## Dependence of the volume per atom of MoTeSe (P6_3mc) on biaxial strain in the (0001) plane

Target: a volume per atom of 23.24 Å³ for MoTeSe (P6_3mc), to within 0.03 Å³. Variable: biaxial strain in the (0001) plane. Calculations: rev-vdW-DF2, Quantum ESPRESSO. Calculations are available only at 0, +0.5, +1 and +1.5 %.

Starting at 0 %, the value obtained is 22.91 Å³. It is known that stretching a crystal usually gives it more volume. As the value so far is too low, the search continued with +1 %. The result was 23.26 Å³. This satisfies the tolerance for the target value 23.24 Å³, and the search ends after two runs. Exactly 23.24 Å³ corresponds, by interpolation between the runs, to about +0.943 %.